Using PBE in VASP, we look for the strain along [001] under uniaxial stress at which the density of PdPtSiGe (Pm) equals 10.52 g/cm³ to within 0.01 g/cm³. We can run the calculation at -3.6, -2.4, -1.2 and 0 %, and at no other setting.

A first run at 0 % yields 10.44 g/cm³.

The result so far is too low, and stretching a crystal usually lowers its density. On that basis the search continues with -2.4 %, which returns 10.52 g/cm³.

This is within the tolerance, so the search ends here.